## Searching crystals of three elements for a target minimum direct gap

Our task is to find, among 11 crystals of three elements, a crystal with a minimum direct gap of 0.94 eV, within 0.10 eV. Each candidate is calculated in turn with PBEsol, using SIESTA. Earlier calculations provide the formation energy for each of the candidates, and we collect these values in the table that follows.

| candidate | structure | formation energy (eV/atom) |
|---|---|---|
| Al2CO | P-6m2 | -1.2159 |
| ScPO4 | Cmmm | -2.5767 |
| ZrGeO3 | cubic perovskite | -2.2078 |
| Mg3Te2Se | P-3m1 | -0.9740 |
| Sc2SnO5 | Cmcm | -3.0180 |
| YInN2 | R-3m | -1.1087 |
| Na3PSe4 | I-43m | -0.7983 |
| TaSbO5 | I4mm | -1.7879 |
| Al4Sb3As | P-43m | -0.1882 |
| LaLuO3 | R-3c | -3.5972 |
| YGaN2 | P-4m2 | -1.0998 |

Among crystals of three elements, a higher formation energy has mostly gone together with a smaller minimum direct gap in earlier results. We use this trend to decide which candidate to try next. We start with LaLuO3, whose minimum direct gap comes out as 3.81 eV. Since the result is too high, Na3PSe4 comes next. Its formation energy of -0.7983 eV/atom is higher. The calculation gives 0.97 eV. That falls within the tolerance, so the search ends here with this crystal after two runs.